Task: find the biaxial strain in the (0001) plane at which the in-plane stress of Si2Ge9Sn (P3m1) reaches 2.7 GPa within 0.3 GPa, using PBEsol calculations in GPAW 26.7.0. Runs are possible only at -2.4, -1.2, +1.2 and +2.4 %.

A first run at +1.2 % yields 1.8 GPa.

The value is too low. Since more stretching needs more tensile stress, the next setting is +2.4 %, which gives 3.4 GPa.

No setting meets the tolerance. +1.2 % and +2.4 % are neighbours whose results bracket 2.7 GPa, and the closer one is +2.4 % (3.4 GPa). Linear interpolation puts the target near +1.9 %.